Matching the effective hole mass to a target across crystals that contain sulfur

The goal is an effective hole mass of 0.93 mₑ, to within 0.09 mₑ, among 12 crystals that contain sulfur. Candidates are calculated one after another with PW91 in SIESTA. Earlier calculations give the following band gaps for the candidates.

| candidate | structure | band gap (eV) |
|---|---|---|
| MgZn4S5 | R3m | 2.3 |
| CdS | P6_3mc | 1.2 |
| BaPb3S2O10 | Cm | 3.3 |
| Cs2S3 | Cmc2_1 | 1.3 |
| Mg3Cd2TeS4 | R3m | 0.4 |
| ZnH2SO5 | P-1 | 4.4 |
| La4Se3S2O2 | Amm2 | 1.0 |
| Zn4HgS5 | R3m | 0.9 |
| MgCd4SeS4 | R3m | 0.9 |
| ZnCdHg2S4 | Pm | 0.4 |
| Mg3TeSeS | P3m1 | 1.5 |
| Mg3CdS4 | Amm2 | 2.5 |

The band gap serves as a guide here, since earlier results for crystals that contain sulfur show that a larger band gap mostly comes with a larger effective hole mass.

The calculation for Mg3TeSeS, the first candidate, yields 0.48 mₑ.

Below the target. Next is MgZn4S5, whose band gap is larger at 2.3 eV, with a result of 0.48 mₑ.

Too low, so next comes a crystal with a larger band gap: Mg3CdS4, at 2.5 eV. It gives 0.80 mₑ.

The value falls short of the target, so the next candidate has a larger band gap. BaPb3S2O10, at 3.3 eV, gives 2.67 mₑ.

Outcome after four runs: no hit. The expected range for the band gap is 2.5 eV to 3.3 eV, and no candidate left untried lies in it. The value for Mg3CdS4 came closest, at 0.80 mₑ.